Target: a formation energy of -0.7445 eV/atom for Cr2CdS4 (spinel), within 0.0100 eV/atom, reached by adjusting the share of Cr replaced by Al. Method: PET-OMat-S, in UPET. Calculations are available only at the following settings: 0, 25, 50, 75 and 100 %.

Run 1 is made at 50 %. It gives -0.8390 eV/atom.

This is too low. One run does not show which way to move, so a second run is made at 75 %. It gives -0.9014 eV/atom.

After a step in the wrong direction, the search reverses, and the next run at 25 % returns -0.7765 eV/atom.

The value moved toward the target but did not reach it. Going further, to 0 %, gives -0.7147 eV/atom.

The target of -0.7445 eV/atom lies between the results for 0 % and 25 %, which are neighbouring settings, but neither result is within the tolerance. The closest is 0 %, with -0.7147 eV/atom. A straight line between the two results reaches the target at about 12 %.